Finding a wanted minimum direct gap among films with (100) faces

Here we go through 11 films with (100) faces, calculating the minimum direct gap of one at a time with PBE in VASP, until one reaches 2.220 eV within 0.100 eV.

For each candidate the mean nearest-neighbour distance is already known from earlier calculations:

| candidate | crystal structure | film | mean nearest-neighbour distance (Å) |
|---|---|---|---|
| Al3Ga2InSb6(100) | C2 | 13.3 Å | 2.70 |
| CoSbS(100) | Pmn2_1 | 3.6 Å | 2.26 |
| TiO2(100) | P4_2/mnm | 4.6 Å | 1.83 |
| Mg4ZnS5(100) | C2/m | 21.2 Å | 2.49 |
| Na4ZrCO6(100) | C2 | 14.0 Å | 1.83 |
| Cd5Te2S3(100) | I-4m2 | 8.8 Å | 2.61 |
| NaZnSb(100) | – | 9 Å, Zn at the surface | 2.85 |
| MgZnO2(100) | Pmn2_1 | 6.6 Å | 1.93 |
| Ga2In3As2P3(100) | Imm2 | 6.2 Å | 2.51 |
| GaAlN2(100) | Pmn2_1 | 4.8 Å | 1.85 |
| Ga6AsP5(100) | C2 | 17.6 Å | 2.38 |

Earlier work on films with (100) faces shows that their minimum direct gaps mostly fall as their mean nearest-neighbour distances grow, so the mean nearest-neighbour distance of a candidate is a fair guide to its minimum direct gap.

1. Our first choice is Cd5Te2S3(100), with a result of 1.093 eV.
2. We need a higher value, so we choose CoSbS(100) with its smaller mean nearest-neighbour distance of 2.26 Å. It gives 0.282 eV.
3. With CoSbS(100), we moved away from the target, which the rule of thumb did not predict. The mean nearest-neighbour distance alone does not decide the outcome. The search continues. We need a higher value, so we choose TiO2(100) with its smaller mean nearest-neighbour distance of 1.83 Å. It gives 3.161 eV.
4. A straight line through the last two results puts the target at a mean nearest-neighbour distance of about 1.97 Å. Of the crystals left, MgZnO2(100) comes nearest, at 1.93 Å, and gives 2.229 eV.

The search ends here, since this crystal is the one sought.